This search asks which of 9 crystals of the CsCl type has an elastic constant C11 of 51.19 GPa, within 10.00 GPa. We calculate the elastic constant C11 with PET-MAD-S 1.6 in UPET, one candidate at a time. Each candidate already has a volume per atom from earlier calculations. The table collects these values.

| candidate | volume per atom (Å³) |
|---|---|
| AlRh | 13.2 |
| LuAg | 21.8 |
| CdAg | 18.8 |
| AlCo | 11.2 |
| CdCu | 15.7 |
| AlIr | 13.5 |
| YCu | 20.8 |
| CaLi | 31.6 |
| ZnIn | 20.2 |

For crystals of the CsCl type, earlier results link a larger volume per atom to a lower elastic constant C11 in most cases, and the choice of the next candidate follows this trend.

For CdAg, the first candidate, the calculation yields 76.93 GPa. The result exceeds the target. We pick ZnIn, with a larger volume per atom of 20.2 Å³, and obtain 53.09 GPa. This is the crystal the search looks for, so the search stops.